## Screening crystals that contain silver by elastic constant C33

Which of 12 crystals that contain silver has an elastic constant C33 of 376.55 GPa, within 8.00 GPa? To find out, I calculated the elastic constant C33 of the candidates one at a time with PET-OMAD-S in UPET 0.3.1.

Earlier calculations provide the formation energy for all of the candidates, which I list here.

| candidate | formation energy (eV/atom) |
|---|---|
| CuAgHgPbS4 (I-4) | -0.18 |
| AgW4 (I4/m) | 0.42 |
| LaAgPb5 (P4/mmm) | -0.14 |
| Ta2Al5Ag (P4/mmm) | -0.13 |
| TlCd2AgSe4 (I-42m) | -0.35 |
| SrZn2Ag2 (I4/mmm) | -0.20 |
| MgZnAg6 (P4/mmm) | -0.10 |
| La2Al6AgAu (P4mm) | -0.50 |
| BaAgAs (P6_3/mmc) | -0.77 |
| Ag5Pt3 (R-3m) | 0.00 |
| Sc2CuAgS4 (I-42m) | -1.15 |
| AlAgSiTe4 (I-4) | -0.18 |

To choose the next candidate, I relied on earlier results for crystals that contain silver: those with a higher formation energy mostly show a higher elastic constant C33.

1. I began with BaAgAs, whose elastic constant C33 came out as 58.59 GPa.
2. To bring the value up, the next crystal needed a higher formation energy. I took AgW4, with 0.42 eV/atom, and the result was 374.52 GPa.

This is the crystal sought. The search took two runs in total.